# Adjusting the mean nearest-neighbour distance of Sb2TeS2 (I4/mmm) by varying the pressure

The question is at which pressure the mean nearest-neighbour distance of Sb2TeS2 (I4/mmm) reaches 2.7714 Å, within 0.0030 Å. Calculations with PBE+D3(BJ) in VASP 6.6.1 provide the answer. Only the settings 0, 1.5, 3, 4.5 and 6 GPa can be examined, as the runs are restricted to these values.

A first run at 0 GPa produces 2.8334 Å. It is known that pressure usually brings the atoms closer together. As the result so far was too high, the search continued with 1.5 GPa, yielding 2.8153 Å.

Drawing a straight line through the last two points suggests a setting of about 5.1 GPa. The calculation at 4.5 GPa, the nearest possible value, gives 2.7840 Å. According to a linear estimate from the last two runs, the target lies near 5.7 GPa. At 6 GPa, the nearest setting available, the calculation yields 2.7703 Å. That result falls within the tolerance, which brought the search to an end.